## Co4CuRu (C2/m): adjusting strain along [100] under uniaxial stress to reach a wanted volume per atom

The question is at which strain along [100] under uniaxial stress the volume per atom of Co4CuRu (C2/m) reaches 11.74 Å³, to within 0.02 Å³. We answer it by calculation with PBE in VASP. It is worth stating the constraint explicitly: the only settings available for runs are -2.4, -1.2, 0, +1.2 and +2.4 %.

The first calculation is done at −2.4 %. It gives 11.43 Å³.
The value so far is too low. Since stretching a crystal usually gives it more volume, the next setting should lie on the side this indicates, and so we take −1.2 %, which gives 11.50 Å³.
A linear estimate from the last two runs puts the target at roughly +2.9 %. The nearest setting is +2.4 %, which gives 11.73 Å³.
The result is close enough to the target of 11.74 Å³, and no further runs are needed.

In order of execution, the runs discussed so far are summarised below.

```
strain (%)  volume per atom (Å³)
−2.4                       11.43
−1.2                       11.50
2.4                        11.73
```